The runs below search 12 films with (100) faces for one whose ionisation energy is 4.75 eV, allowing 0.10 eV either way. Each run covers one candidate and uses PBEsol in VASP. The following table collects the mean nearest-neighbour distance of the candidates, as found in earlier calculations.

```
candidate        crystal structure    film  mean nearest-neighbour distance (Å)
SnSiO4(100)                 Pmn2_1   5.9 Å                                 1.77
Mg3TeSeS(100)                 Imm2   6.4 Å                                 2.51
ZrHfO4(100)                   Cmmm   6.8 Å                                 1.98
Ga2PN(100)                  Pmn2_1   7.0 Å                                 1.99
HfSiO4(100)                 P4/nbm   7.5 Å                                 1.74
SrHfO3(100)                 I4/mcm   8.6 Å                                 2.10
SnPbTeSe(100)               P4/nmm   6.6 Å                                 2.80
HfGeO4(100)                   Cmmm  13.1 Å                                 1.90
Sr2ZrHfO6(100)                I4/m   8.6 Å                                 2.11
In5SbAs2P2(100)              I-4m2   4.3 Å                                 2.55
BaSrHfTiO6(100)                I-4   5.7 Å                                 2.01
MgZn2O3(100)                Cmc2_1  14.6 Å                                 1.94
```

Among films with (100) faces, earlier results suggest that the ionisation energy mostly falls as the mean nearest-neighbour distance rises. The search uses this to choose the next candidate.

1. HfGeO4(100) is calculated first, with a result of 7.91 eV.
2. That is above the target. The next candidate therefore has a larger mean nearest-neighbour distance: SnPbTeSe(100), at 2.80 Å, which gives 4.25 eV.
3. Too low, so the next choice is In5SbAs2P2(100), whose mean nearest-neighbour distance is smaller (2.55 Å). The result is 4.82 eV.

This crystal fits the search, and no further candidates are needed.